## The density of crystals that contain indium and the search for a target value

Among 9 crystals that contain indium, we search for one with a density of 7.07 g/cm³ within 0.10 g/cm³, calculating each candidate separately with SevenNet-l3i5 in SevenNet 0.13.0. For every candidate, the mean atomic mass is known beforehand, as shown below.

| candidate | structure | mean atomic mass (u) |
|---|---|---|
| InSn | C2/m | 116.8 |
| Zn3GaInO6 | R3m | 43.3 |
| GaInSb2 | R-3m | 107.0 |
| Ba2NbInO6 | P4/mmm | 57.8 |
| In4Cu | I4/mmm | 104.6 |
| RbIn6Ni4 | P-6m2 | 91.7 |
| GaIn5N6 | R3 | 60.7 |
| AlGaInP3 | Imm2 | 50.7 |
| Al3GaIn2As3P3 | Cm | 58.2 |

Among crystals that contain indium, a higher mean atomic mass has mostly come with a higher density in earlier results. The search used this to decide which candidate to try.

We start with Al3GaIn2As3P3, which gives a density of 4.02 g/cm³.

This is too low, so a crystal with a higher mean atomic mass is next: InSn, whose mean atomic mass is 116.8 u. It gives 7.03 g/cm³.

This crystal is therefore the one the search was looking for.